## Tuning the lattice parameter a of Zr2HfNb2N5 (R3m) by pressure

The question is which pressure brings the lattice parameter a of Zr2HfNb2N5 (R3m) to 3.135 Å, within 0.003 Å. It is answered with PET-OMAD-S in UPET. Values are available at 0, 4, 8, 12 and 16 GPa. Other settings have no entries.

The first run, at 0 GPa, gives 3.170 Å.

The value so far is too high. Since pressure usually shortens the lattice parameters, the next run uses 4 GPa. It gives 3.153 Å.

A straight line through the last two runs reaches the target at about 8.2 GPa. The nearest available setting is 8 GPa. It gives 3.136 Å.

The result is within the tolerance, so no further run is needed.

Below is the full list of runs, in the order they were made.

| pressure (GPa) | a (Å) |
|---|---|
| 0 | 3.170 |
| 4 | 3.153 |
| 8 | 3.136 |